### Crystals that contain zirconium and the search for a wanted mean nearest-neighbour distance

Which of 14 crystals that contain zirconium has a mean nearest-neighbour distance of 2.68 Å, within 0.03 Å? We calculate the mean nearest-neighbour distance with rVV10 in the unnamed plane-wave code, one candidate at a time. The table below gives the known mean atomic mass of each candidate.

| candidate | structure | mean atomic mass (u) |
|---|---|---|
| ZrHfS4 | P-3m1 | 66.33 |
| ZrSi3Ge2C2 | P3m1 | 43.10 |
| ZrTiSe3S3 | Pm | 59.02 |
| Zr3Te2Se4 | P3m1 | 93.86 |
| ZrS2 | R-3m | 51.78 |
| Ba2ZrSnO6 | Fm-3m | 58.06 |
| ZrO2 | R-3m | 41.07 |
| ZrTiSe2S2 | Cm | 60.19 |
| ZrSe2 | R-3m | 83.06 |
| ZrSeS | P3m1 | 67.42 |
| Zr3HfSe12 | Cm | 87.49 |
| ZrTiSe4 | P2/m | 75.83 |
| ZrSn3Te8 | P-3m1 | 122.35 |
| ZrTe2 | R-3m | 115.47 |

Earlier calculations on crystals that contain zirconium reveal a trend: the crystals with a higher mean atomic mass mostly show a larger mean nearest-neighbour distance as well. The search follows this trend.

The first candidate is Ba2ZrSnO6, and its mean nearest-neighbour distance comes out as 2.28 Å. We are below the target and move to Zr3Te2Se4, whose mean atomic mass of 93.86 u is higher. This gives 2.77 Å. From a linear estimate through the last two points, the target requires a mean atomic mass near 87.28 u. The nearest remaining candidate is Zr3HfSe12, at 87.49 u, which gives 2.59 Å. After three runs, the search ends without a match. The results so far, together with the rule that guides the search, place the wanted crystal at a mean atomic mass between 87.49 u and 93.86 u, but none of the untried candidates falls in that range. The closest result belongs to Zr3Te2Se4, at 2.77 Å.